At which share of Ge replaced by Sn does the density of SiGe3O8 (C2/m) come to 5.97 g/cm³, within 0.04 g/cm³? Calculations with PBEsol+D3, run in SIESTA 5.4.2, are used to find out. Calculations are available only at 0, 33.3, 66.7 and 100 %.

The first run, at 0 %, gives 5.68 g/cm³. A value below the target from the first run, taken at an end of the range, leaves only one direction open. Next in that direction is 66.7 %, with a result of 6.21 g/cm³.

On a linear estimate from the two latest runs, the target lies near 36 %. The nearest setting is 33.3 %, giving 5.95 g/cm³. The result is within the tolerance, and no further runs are needed.